The aim is to find, among 9 crystals of space group P-3m1, one with a volume per atom of 9.50 Å³ (tolerance 0.30 Å³). Candidates are calculated one by one using PET-OMat-S in UPET 0.3.1. Each candidate's mean atomic mass, known in advance, is as follows.

| candidate | mean atomic mass (u) |
|---|---|
| Lu2MgC2 | 80 |
| Zr2HfCN2 | 67 |
| Ti2CrCN2 | 31 |
| IrRu3 | 124 |
| K3AgSe2O8 | 37 |
| Eu4HgSnS6 | 93 |
| NaIrS2 | 70 |
| ZrTi2N3 | 38 |
| MnCrCo2Ge2 | 62 |

Among crystals of space group P-3m1, a higher mean atomic mass has mostly gone with a larger volume per atom in earlier results. The search used this as a guide.

A first calculation for MnCrCo2Ge2 returns 12.35 Å³. As the result exceeds the target, the next candidate has a lower mean atomic mass. ZrTi2N3 (38 u) yields 10.47 Å³. To bring the value down, a candidate with a lower mean atomic mass is needed. Ti2CrCN2, whose mean atomic mass is 31 u, gives 9.50 Å³. This crystal meets the target within the tolerance, and the search finished after three runs.